PBEsol calculations in GPAW are used to find the pressure at which YZrHf2 (P-6m2) has a density of 9.55 g/cm³, to within 0.01 g/cm³. Only the settings 0, 0.5, 1 and 1.5 GPa are open for runs.

Initial setting 0 GPa gives 9.45 g/cm³. Current value: too low. It is known that pressure raises the density. This points to 0.5 GPa as the next setting, and it gives 9.50 g/cm³.

From a linear estimate, the target lies at about 1.00 GPa. Running the nearest setting, 1 GPa: 9.55 g/cm³. 1 GPa gives 9.55 g/cm³, within tolerance. Search done after three runs.